Minimum direct gap of Ge4Se3S (Pm) as a function of biaxial strain in the (001) plane

This section determines the biaxial strain in the (001) plane at which the minimum direct gap of Ge4Se3S (Pm) reaches 0.953 eV, within 0.003 eV. The question is answered by calculations with LDA in GPAW 26.7.0. The crystal structures used in these calculations had previously been relaxed with rev-vdW-DF2. Calculations can be performed only at the following settings: -1, 0, +1 and +2 %.

An initial calculation at 0 % yields 0.911 eV. As the value is too low and the direction of change is not yet known, a second run at -1 % is performed, with a result of 0.763 eV. The last step went in the wrong direction. The next run is therefore made at +1 %, on the other side, and gives 0.948 eV. Since the previous change was in the right direction but too small, the setting is advanced to +2 %, where the result is 0.955 eV. The value falls within the accepted tolerance, which brings the search to an end after four runs.